Finding the biaxial strain in the (001) plane at which SiGe2SnO8 (Cmm2) reaches a target strain normal to the plane

The exercise asked at which biaxial strain in the (001) plane the strain normal to the plane of SiGe2SnO8 (Cmm2) reached 1.4 %, within 0.1 %. Calculations with MACE-MPA-0+D3(BJ) in MACE were used to answer it. Runs could be carried out only at -2, -1, +1 and +2 %, so the search was restricted to these settings.

We began at +1 % and obtained -0.6 %. Given a value that was too low, and given that a crystal that is stretched in a plane usually gets thinner across it, the search moved to -2 %. The calculation returned 1.4 %. The value was within the tolerance of the target, which ended the search.